The question for Li3P (P6_3/mmc) is this: at which pressure does its minimum direct gap come to 2.54 eV, within 0.01 eV? Calculations with r2SCAN in GPAW will tell us. In answering this, we are restricted to the settings at which a run can be made, namely 0, 3, 6, 9 and 12 GPa.

Starting at 0 GPa, we obtain 2.56 eV. A value that is too high at an end of the range tells us which way to go, since settings exist on one side only. The next step is 6 GPa, and this run gives 2.50 eV. If we draw a straight line through the last two results, it meets the target at roughly 2.0 GPa. We therefore run at 3 GPa, the closest setting available, and obtain 2.54 eV. This meets the target of 2.54 eV within the tolerance, which brings the search to an end.